Matching a set density within crystals of two elements

Which of these 14 crystals of two elements has a density of 4.855 g/cm³, within 0.300 g/cm³? We find out by calculating one candidate after another with PBEsol+SOC in VASP.

The mean atomic mass of every candidate is already known:

```json
[
  {"candidate": "KF", "structure": "rock salt", "mean atomic mass (u)": 29.05},
  {"candidate": "Ge3Pb", "structure": "P-4m2", "mean atomic mass (u)": 106.27},
  {"candidate": "SiGe3", "structure": "P-3m1", "mean atomic mass (u)": 61.49},
  {"candidate": "InP", "structure": "zinc blende", "mean atomic mass (u)": 72.90},
  {"candidate": "SiGe", "structure": "zinc blende", "mean atomic mass (u)": 50.36},
  {"candidate": "InAs", "structure": "zinc blende", "mean atomic mass (u)": 94.87},
  {"candidate": "HfSe", "structure": "WC type", "mean atomic mass (u)": 128.73},
  {"candidate": "VAl3", "structure": "I4/mmm", "mean atomic mass (u)": 32.97},
  {"candidate": "GaTe", "structure": "rock salt", "mean atomic mass (u)": 98.66},
  {"candidate": "GaAs", "structure": "zinc blende", "mean atomic mass (u)": 72.32},
  {"candidate": "GeSn", "structure": "zinc blende", "mean atomic mass (u)": 95.67},
  {"candidate": "AlAs", "structure": "zinc blende", "mean atomic mass (u)": 50.95},
  {"candidate": "RuSi", "structure": "CsCl type", "mean atomic mass (u)": 64.58},
  {"candidate": "PtGe", "structure": "NiAs type", "mean atomic mass (u)": 133.86}
]
```

Earlier results on crystals of two elements link the two properties. Where the mean atomic mass is higher, the density is mostly higher as well, and this guides which candidate to try.

We start with GaAs, which gives 5.299 g/cm³. The result is above the target, so we move to a lower mean atomic mass. RuSi has 64.58 u and gives 8.696 g/cm³. That is further off, although the mean atomic mass of RuSi pointed the other way. So the mean atomic mass is only a guide. The search continues. Since that is too high, we pick a crystal with a lower mean atomic mass, namely KF at 29.05 u. It gives 2.580 g/cm³. Join the last two results with a straight line and the target falls at a mean atomic mass near 42.27 u. We take SiGe, with 50.36 u, and get 3.892 g/cm³. On a straight line through the last two points, the target needs a mean atomic mass of roughly 66.00 u. Nearest among those left: SiGe3, at 61.49 u. It gives 4.592 g/cm³. This is the crystal that was sought, with a value matching 4.855 g/cm³.